### Screening of crystals that contain arsenic by density

A search was made among 10 crystals that contain arsenic for a density of 3.9 g/cm³, within 0.1 g/cm³, with each candidate calculated in turn using GFN1-xTB in tblite 0.8.0.

The table below gives the known mean atomic mass of each candidate.

| candidate | structure | mean atomic mass (u) |
|---|---|---|
| In6SbAsP4 | C2 | 84.1 |
| AlGa2In2As4P | Cm | 72.7 |
| AlGa2In2As5 | I-4m2 | 77.1 |
| Al6GaAs6P | Cm | 50.9 |
| In6SbAs4P | P3m1 | 95.1 |
| Al2Ga2As3N | C2 | 54.0 |
| In4SbAsP2 | R3m | 89.7 |
| Al3InAs2P2 | R3m | 50.9 |
| Al2In2AsP3 | Pm | 56.4 |
| Ga5As4P | I-4 | 67.9 |

The choice of candidates was guided by earlier results for crystals that contain arsenic, in which the density was mostly higher where the mean atomic mass was higher.

The first candidate was In6SbAsP4, whose density came out as 5.0 g/cm³.

The value lay above the target, so the search moved to a lower mean atomic mass. For Al2In2AsP3, with 56.4 u, the calculation gave 3.9 g/cm³.

The crystal was therefore the one sought, and the search concluded.